We search among 10 gallium-doped crystals for one with a substitution energy of 0.325 eV within 0.050 eV, computing one candidate at a time with PBE in Quantum ESPRESSO.

For each candidate, the change in volume per atom is known from earlier calculations. The table lists these values.

```
candidate	crystal structure	defect	change in volume (%)
CdPtF6	R-3	Ga-doped, cell of 32 atoms	-2.13
Al2PN	P3m1	Ga-doped, cell of 36 atoms	0.49
Si3Ge	Pm	Ga-doped, cell of 24 atoms	0.71
SiC	P6_3mc	Ga-doped, cell of 32 atoms	1.26
Si2GeN4	P1	Ga-doped, cell of 28 atoms	0.87
Si6GeC	R3	Ga-doped, cell of 32 atoms	-0.24
ZnCd3Te3Se	R3m	Ga-doped, cell of 32 atoms	-0.02
Ge2SiN4	Cc	Ga-doped, cell of 28 atoms	0.79
ZnHgTeS	Pmm2	Ga-doped, cell of 32 atoms	0.96
ZnSiN2	R3m	Ga-doped, −1.6% biaxial strain in the (0001) plane, cell of 28 atoms	0.58
```

Earlier results for gallium-doped crystals show that those with a larger change in volume per atom mostly have a higher substitution energy. This guides the choice of the next candidate.

We start with Ga-doped ZnSiN2. The calculation gives 0.998 eV. Too high. Next comes Ga-doped Si6GeC, with a smaller change in volume per atom of −0.24 %. We obtain −0.006 eV. A straight line through the last two results puts the target at a change in volume per atom of about 0.03 %. Among the remaining candidates Ga-doped ZnCd3Te3Se comes nearest (−0.02 %), and it gives 0.752 eV. After three runs, we stop the search. Judging from the results and the rule that guides the search, the wanted crystal has a change in volume per atom between −0.24 % and −0.02 %. No remaining candidate has a change in volume per atom in this interval. Of the computed crystals, Ga-doped Si6GeC comes closest, with −0.006 eV.